The aim here is to find the biaxial strain in its plane at which the film height of MoTe2 (single layer) reaches 4.197 Å within 0.005 Å, using MACE-MPA-0 calculations in MACE 0.3.16. Runs are available at -1.6, -0.8, 0, +0.8 and +1.6 % and at no other settings, which means the setting in question can only be one of these.

At 0 %, the first value obtained is 4.158 Å. This is too low, and since one run alone does not show which way to go, a second run is made at +1.6 %, giving 4.103 Å. A linear estimate from the last two results places the target near -1.13 %. The closest setting available is -0.8 %, where the value is 4.184 Å. Continuing in the same direction, the next run at -1.6 % gives 4.209 Å. The search ended without a setting inside the tolerance. Between the neighbouring settings -1.6 % and -0.8 %, the results bracket 4.197 Å, yet both miss it by too much. The closest is -1.6 % with 4.209 Å, while linear interpolation places the target near -1.22 %.